Using GPAW 26.7.0 and LDA+SOC, the density of states near the Fermi level of 8 crystals that contain sulfur is calculated candidate by candidate until one reaches 0.373 states/eV per atom within 0.010 states/eV per atom. These values were computed on structures relaxed beforehand with rev-vdW-DF2.

The table gives the known mean atomic mass of the candidates.

```
candidate,mean atomic mass (u)
TaWTe3S (P3m1),129.94
Ga2Ge2S5 (P-3m1),49.45
TaReS4 (P-6m2),82.57
TaWS4 (P-6m2),82.17
NbReSe3S (P3m1),91.35
TaMoS4 (P-6m2),67.52
NbWSe3S (P3m1),90.95
TaMoTe3S (P3m1),115.29
```

Here we rely on earlier results for crystals that contain sulfur, in which a higher mean atomic mass mostly goes together with a higher density of states near the Fermi level. For NbWSe3S, the first candidate, the result is 0.462 states/eV per atom. Too high, then. Next is TaWS4, whose mean atomic mass of 82.17 u is lower, and it yields 0.373 states/eV per atom. Since this crystal meets the target, the search is complete after two runs.